Setting the density of Ru2SiGe (P4/mmm) through the biaxial strain in the (110) plane

Here is the question. At which biaxial strain in the (110) plane does the density of Ru2SiGe (P4/mmm) reach 9.65 g/cm³, within 0.02 g/cm³? We answer it with MACE-MPA-0 calculations in MACE 0.3.16. Nothing between the listed points is computed. The available settings are -2, -1, 0, +1 and +2 %.

We start at 0 %. The result is 9.52 g/cm³.

The value came out too low. What we know is that stretching a crystal usually lowers its density. So -2 % is the sensible next step. It gives 9.69 g/cm³.

The runs at -2 % and 0 % enclose the target. So -1 %, lying between them, comes next. It gives 9.60 g/cm³.

So no available setting meets the target of 9.65 g/cm³. The neighbours -2 % and -1 % bracket it. Both results miss the tolerance. The nearer one is -2 %, giving 9.69 g/cm³. A linear estimate puts the target at about -1.6 %.